## Screening crystals of space group R-3c by band gap

Which of 10 crystals of space group R-3c has a band gap of 2.74 eV, within 0.20 eV? We calculated the band gap for one candidate at a time with HSE06@PBE in GPAW 26.7.0. All structures were relaxed with r2SCAN before these calculations.

The table lists the known mean atomic mass of every candidate.

| candidate | mean atomic mass (u) |
|---|---|
| In2O3 | 55.5 |
| Al2O3 | 20.4 |
| InCl3 | 55.3 |
| CdGeO3 | 46.6 |
| Lu2O3 | 79.6 |
| YAlO3 | 32.8 |
| GaF3 | 31.7 |
| NaTaO3 | 50.4 |
| InBr3 | 88.6 |
| AlF3 | 21.0 |

Earlier results for crystals of space group R-3c suggest that the band gap is mostly smaller where the mean atomic mass is higher, and the search uses this as a guide.

First up is Al2O3: its band gap comes out at 8.12 eV. That is too high, so next is a crystal with a higher mean atomic mass: In2O3, at 55.5 u. It gives 2.64 eV. So this is the one, and the search is complete after two runs.